Finding the pressure at which Ge6Te3Se2S (C2/m) reaches a set lattice parameter c

Sought is the pressure that brings the lattice parameter c of Ge6Te3Se2S (C2/m) to 6.948 Å, to within 0.010 Å, as calculated with PBE in GPAW. Results can be obtained for 0, 1.5, 3 and 6 GPa, and for no other settings.

Run one is made at 1.5 GPa and gives 7.009 Å. So far the result is too high, and pressure usually shortens the lattice parameters. This points to 3 GPa as the next setting. It gives 6.952 Å. Here the result meets the target of 6.948 Å within the tolerance, and the search is finished.